### Matching a chosen effective hole mass within a set of crystals that contain indium

We want to find, among 9 crystals that contain indium, one with an effective hole mass of 1.156 mₑ give or take 0.040 mₑ. Each candidate is calculated in turn using VASP with rev-vdW-DF2. Each candidate's band gap is known from previous calculations and is listed below.

\begin{tabular}{lr}
\hline
candidate & band gap (eV) \\
\hline
In2SeS (P-6m2) & 0.4 \\
InBi3S6 (R3m) & 0.7 \\
In3Se2S (Cm) & 0.3 \\
Mg2In2Te2Se3 (P-3m1) & 1.1 \\
InBN2 (Aem2) & 0.9 \\
In2Ge2S5 (P-3m1) & 0.5 \\
In2SeS (Cm) & 0.8 \\
MgIn2H8 (P-3m1) & 3.0 \\
GaInS2 (P6\_3mc) & 0.9 \\
\hline
\end{tabular}

Previous results for crystals that contain indium show effective hole mass mostly increasing with band gap, so the candidates are chosen with that in mind.

Our first calculation is for GaInS2, with a result of 0.289 mₑ. The result is below the target. Next is MgIn2H8, whose band gap is larger at 3.0 eV, and it comes out at 1.150 mₑ. Since the value is within the tolerance, this is the crystal the search was meant to find.